### Locating the share of Ti replaced by Zr at which Ti2PTe2 (single layer) attains a prescribed work function

The question here is at which share of Ti replaced by Zr the work function of Ti2PTe2 (single layer) reaches 5.07 eV, within 0.01 eV, and calculations with PBEsol in VASP 6.6.1 are used to answer it. Only the settings 0, 50, 75 and 100 % are open to calculation, which means that the value in question has to be located within this fixed set.

The search opens with a run at 0 %, which gives 5.00 eV. Since the first run used a boundary setting and fell short of the target, there was no choice about the direction in which to proceed. The following run, with 75 %, gave 5.07 eV. This meets the target 5.07 eV within the tolerance, which concludes the search after two runs.